Among 8 crystals of space group P2/m, we seek one with an effective electron mass of 0.50 mₑ, allowing a deviation of 0.01 mₑ. Each candidate is calculated separately with optB88-vdW, using SIESTA.

Values of the band gap for all candidates, taken from earlier calculations, appear in the following table.

```
candidate   band gap (eV)
PtSnS4              0.640
GeSnPb2Cl8          2.571
Y6ScInN8            0.531
TiSi3O8             1.219
Cd4SiSnO8           0.454
Bi4TeSe2S3          0.471
Bi2SeS2             0.320
CaMgCd2Cl8          3.740
```

In earlier results for crystals of space group P2/m, a larger effective electron mass mostly appears together with a larger band gap, and the search used this relation to decide which candidates to calculate.

The search starts with Cd4SiSnO8, whose effective electron mass comes out at 0.14 mₑ.

To bring the value up, the search turns to TiSi3O8, which has a larger band gap of 1.219 eV. Its result is 1.12 mₑ.

A straight line through the last two results puts the target at a band gap of about 0.735 eV. Of the candidates left, PtSnS4 comes closest, with 0.640 eV, and gives 0.50 mₑ.

That result matches the target of 0.50 mₑ, so this crystal is the one that was sought.